# Searching crystals that contain platinum for a target volume per atom

To find which of 10 crystals that contain platinum reaches a volume per atom of 11.956 Å³ within 0.200 Å³, the candidates are calculated one after another with VASP at the r2SCAN level.

Each candidate's mean atomic mass, known from the outset, is collected in the table that follows.

```
candidate,mean atomic mass (u)
LiPt2Sn (Heusler),129
NaAlPt3 (P6/mmm),127
FeCoPt2 (Heusler),126
ScPt5 (P6/mmm),170
Nb5Pt3Si8 (Pm),80
Cu8Pt (I4/mmm),78
TiPt6Si2 (P-6),142
NiPd3Pt2Si2Ge (Pm),100
Pt2Si (I4/mmm),139
FeCoNiPt (P4mm),92
```

For crystals that contain platinum, earlier results show that the mean atomic mass and the volume per atom mostly rise together, with a higher mean atomic mass usually coinciding with a larger volume per atom, and the search made use of this.

1. The first candidate is Nb5Pt3Si8, whose volume per atom comes out as 15.159 Å³.
2. Because the last value is too high, Cu8Pt is chosen next for its lower mean atomic mass of 78 u, yielding 11.962 Å³.

This crystal is therefore the one that was sought, and the search ended there.